We search 15 crystals that contain nickel for a volume per atom of 15.8 Å³. The tolerance is 0.3 Å³. Candidates are calculated one after the other with LDA in SIESTA.

The table lists the mean atomic mass of each candidate, which is already known.

```
candidate            mean atomic mass (u)
Al3Ni2 (P-3m1)                      39.67
In2NiAu (P2/m)                     121.33
Ni3PtSi4 (Pm)                       60.44
Y3Al3Ni2Pd (P-6)                    63.50
Ni2SeS (P3m1)                       57.10
Al3NiRu2 (Pmmm)                     56.96
Al2NiCu (P4/mmm)                    44.05
In5Ni3Sn3Sb (Amm2)                 102.34
CoNi2 (CdI2 type)                   58.77
NiRu2 (P-3m1)                       86.94
InNiSn (P3m1)                       97.41
Ni3PdSi2Ge2 (Pm)                    60.49
Ta2NiS5 (Cmcm)                      72.61
Ni4CuAgSb2 (P4/mmm)                 81.21
NiPt2IrSi4 (Pm)                     94.18
```

For crystals that contain nickel, mean atomic mass and volume per atom mostly rise together in earlier results. A higher mean atomic mass therefore suggests a larger volume per atom. For InNiSn, the first candidate, the volume per atom is 18.8 Å³. Since the value is too high, we try Ta2NiS5. Its mean atomic mass of 72.61 u is lower. The result is 18.0 Å³. Too high, so a crystal with a lower mean atomic mass is tried: Ni2SeS, at 57.10 u, which gives 15.8 Å³. This is the crystal sought. In total, three runs were made.